Among 15 crystals that contain germanium, which reaches an effective electron mass of 0.216 mₑ to within 0.020 mₑ? FLEUR calculations with PBEsol, one candidate at a time, will tell. The minimum direct gap of each candidate is known from earlier calculations:

```
candidate	structure	minimum direct gap (eV)
ZrPtGe	half-Heusler	1.872
HfGe2SnO8	Cmmm	1.783
ZrGe2SnO6	R3m	2.752
Ba3GeS4	Pm-3m	1.336
SiGeO4	Cmmm	3.041
MgGeN2	R-3m	2.826
ZrGeO4	R-3m	2.075
Si3GeO8	C2/m	3.850
Ge3C5	P-43m	1.599
CdGeO3	R-3c	1.094
MgGeO2	R-3m	1.377
CsGeI2Br	Pmmm	1.698
CdGeN2	R-3m	0.967
Ba3GeSe4	Pm-3m	1.244
Si3Ge3N8	R-3m	2.717
```

Earlier results for crystals that contain germanium show that those with a larger minimum direct gap mostly have a larger effective electron mass. This guides the choice of candidates. First run: CdGeN2, giving 0.112 mₑ. Below the target. Next is Ba3GeSe4, whose minimum direct gap is larger at 1.244 eV, with a result of 0.180 mₑ. The linear estimate is a minimum direct gap of about 1.391 eV. Of the remaining candidates, MgGeO2 comes closest with 1.377 eV, and it gives 0.505 mₑ. Too high, so next comes a crystal with a smaller minimum direct gap: Ba3GeS4, at 1.336 eV. It gives 0.208 mₑ. Ba3GeS4 meets the target with 0.208 mₑ, after four runs.